At which strain along [1-100] under uniaxial stress does the density of WN (WC type) reach 15.798 g/cm³, within 0.010 g/cm³? We answer this with calculations using PBE in the unnamed plane-wave code. Only the following settings can be used in a run: 0, +1.2, +2.4 and +3.6 %.

We start at 0 %. The result is 15.895 g/cm³. At this point the result is too high. It is known that stretching a crystal usually lowers its density. Applying this, the next setting is +1.2 %, and the run gives 15.795 g/cm³. The result meets the target of 15.798 g/cm³ within the tolerance. The search stops here.